A target shear modulus and where to find it among crystals of space group I-4m2

We want a crystal with a shear modulus of 14 GPa, give or take 2 GPa, from a set of 10 crystals of space group I-4m2. Each candidate gets its own PBEsol calculation in VASP.

We have the mean nearest-neighbour distance for all candidates from earlier calculations. They are listed here.

| candidate | mean nearest-neighbour distance (Å) |
|---|---|
| Si4GeSn | 2.4135 |
| Al2AgAsSe2 | 2.4627 |
| Cd3Te2Se | 2.7336 |
| GaIn2As3 | 2.5553 |
| Al2GaP3 | 2.3638 |
| Al2GaBiAs2 | 2.5231 |
| HfSi2SnO8 | 1.7134 |
| GaIn2N3 | 2.0635 |
| In2BAs2P | 2.3577 |
| Ga2CuPS2 | 2.2980 |

The choice is guided by earlier results for crystals of space group I-4m2. There, crystals with a larger mean nearest-neighbour distance mostly had a lower shear modulus. For Al2GaBiAs2, the first candidate, the calculation gives 32 GPa. The last result sits above the target. Next comes Cd3Te2Se, with its larger mean nearest-neighbour distance of 2.7336 Å, and it gives 14 GPa. Found it after two runs. The search ends.